Ac2ZnSn (Heusler): mean nearest-neighbour distance as controlled by biaxial strain in the (001) plane

Target: a mean nearest-neighbour distance of 3.4890 Å ± 0.0008 Å for Ac2ZnSn (Heusler). The setting varied is biaxial strain in the (001) plane, and each run is a MACE-MPA-0 calculation in MACE. The available settings are limited to -1, -0.5, 0, +0.5 and +1 %.

The search begins at 0 %, which yields 3.4844 Å. It is known that stretching a crystal usually moves its atoms apart. As the value at this point was too low, +1 % was chosen next and returned 3.4933 Å. From a linear estimate the target should lie at roughly +0.52 %. The run is made at +0.5 %, the closest available setting, and returns 3.4885 Å. This meets the target within the tolerance, and the search finished after three runs.